For HfGeSn2O8 (Cmm2), we search for the strain along [100] under uniaxial stress that yields a minimum direct gap of 2.07 eV within 0.02 eV, running LDA calculations in GPAW 26.7.0. We restrict the runs to -3, -1.5, 0, +1.5 and +3 %, and no intermediate settings are computed.

At 0 %, the first calculation yields 1.97 eV.
We need a second point to find the direction, as the result is too low. At +3 %, the calculation yields 1.76 eV.
Drawing a straight line through the two latest results puts the target near -1.4 %. At -1.5 %, the closest setting on offer, the result is 2.08 eV.
This meets the target of 2.07 eV within the tolerance, so no further runs are needed.